**Finding the strain along [001] under uniaxial stress that gives Al3In3As5P (Cm) a target band gap**

This workflow looks for the strain along [001] under uniaxial stress that brings the band gap of Al3In3As5P (Cm) to 1.31 eV, with a tolerance of 0.01 eV. The calculations use HSE06@PBE in GPAW 26.7.0. Before these calculations, the structures had been relaxed with a different method, PBEsol. Runs are available only at the following settings: -4.5, -3, -1.5 and 0 %.

Starting at 0 %, the calculation returns 1.51 eV.

With the first run at the edge of the available settings already too high, the search can only continue in one direction. It proceeds to −1.5 %, where the result is 1.48 eV.

The last step helped without going far enough, so the search goes on to −3 %. There the result is 1.41 eV.

A linear estimate from the last two results places the target near −5.1 %. The next run is therefore at −4.5 %, the closest setting available, and it gives 1.31 eV.

This result is within the tolerance, so the search ends here.